**Finding the biaxial strain in the (0001) plane that gives Cd2AsCl (P3m1) a target strain normal to the plane**

We look for the biaxial strain in the (0001) plane at which Cd2AsCl (P3m1) has a strain normal to the plane of −1.07 %, within 0.20 %, using PBE calculations in CP2K 2026.2. Calculations are available only at the following settings: -2.4, -1.2, +1.2 and +2.4 %.

We start at −1.2 % and obtain 1.24 %. The value so far is too high. Since a crystal that is stretched in a plane usually gets thinner across it, the next run moves to +2.4 %, which gives −2.19 %. A straight line through the last two runs reaches the target at about +1.2 %. The nearest available setting is +1.2 %, which gives −1.12 %. Here the result meets the tolerance, and the search ends.

Each run mentioned so far appears in the table below, listed in the order of calculation.

```
strain (%)  normal strain (%)
−1.2                     1.24
2.4                     −2.19
1.2                     −1.12
```